### Finding the strain along [010] under uniaxial stress that gives GaIn2N3 (Pm) the wanted transverse strain

We looked for the strain along [010] under uniaxial stress at which the transverse strain of GaIn2N3 (Pm) comes to 0.6 %, give or take 0.1 %. All runs were done with PET-OMat-S in UPET. Runs exist for -2.4, -1.2, +1.2 and +2.4 % and for no other settings.

A first calculation at -1.2 % comes out at 0.3 %. So far the result is too low. We know that a crystal that is stretched in one direction usually shrinks across it, so the search moves to -2.4 %. That run gives 0.6 %. This lands within the tolerance around the target of 0.6 %, so no further runs are needed.